We screen 16 crystals that contain niobium for a formation energy of -0.954 eV/atom, allowing 0.100 eV/atom, with sequential r2SCAN calculations in VASP. The following table collects the mean nearest-neighbour distance of each candidate as obtained in earlier calculations.

| candidate | mean nearest-neighbour distance (Å) |
|---|---|
| NbCu3Te2S2 (Cmm2) | 2.3965 |
| Nb2Cd3Sb4 (P-43m) | 2.7477 |
| NbMo3 (R-3m) | 2.7578 |
| NbMoN2 (P6_3/mmc) | 2.1770 |
| NbWPC (Pmma) | 2.2595 |
| NbW4 (I4/mmm) | 2.7509 |
| TaNb3As2P2 (Cm) | 2.5571 |
| Ti2TaNbSi8 (Pm) | 2.4983 |
| Lu3NbO7 (Cmmm) | 2.0731 |
| NbV2CN2 (Amm2) | 2.0365 |
| TaNbSe8 (P422) | 2.5668 |
| NbMoSiC (R3m) | 2.2725 |
| Sr3HfNb2O9 (Cmmm) | 2.1902 |
| Ta5NbC3N3 (Amm2) | 2.1066 |
| NbW2Mo (Pm) | 2.7570 |
| Hf2TiNbN4 (Imma) | 2.2044 |

For crystals that contain niobium, a larger mean nearest-neighbour distance mostly goes with a higher formation energy in earlier results. We use this trend to choose the next candidate.

Our first calculation, for NbMoN2, gives -0.825 eV/atom.

A smaller mean nearest-neighbour distance should lower the result, so we calculate Ta5NbC3N3, with 2.1066 Å, and find -0.855 eV/atom.

This crystal fulfils the criterion, which concludes the search.